## Search over share of Sr replaced by Mg for a target mean nearest-neighbour distance of SrO (rock salt)

Calculations with PBEsol+D3(BJ) in SIESTA 5.4.2 are used to find the share of Sr replaced by Mg at which the mean nearest-neighbour distance of SrO (rock salt) comes to 2.3282 Å, within 0.0200 Å. The runs are limited to 0, 25, 50 and 75 %, and no other settings can be calculated.

A first run was made at 25 %, giving 2.4758 Å. This value is too high, and from a single run the direction of the correction cannot be told, so a second run was made at 75 %. It gave 2.2715 Å.

A straight line through the last two runs reaches the target at about 61 %. The nearest available setting, 50 %, was run next and gave 2.3813 Å. With 50 %, the closest result of 2.3813 Å is obtained, but it is not within the tolerance. The target of 2.3282 Å is enclosed by the results for the neighbouring settings 50 % and 75 %. If a straight line is drawn between these two results, the target is reached at about 62 %.

A summary of all runs is given below, arranged in the order of their execution.

```
share replaced (%)  mean nearest-neighbour distance (Å)
25                                               2.4758
75                                               2.2715
50                                               2.3813
```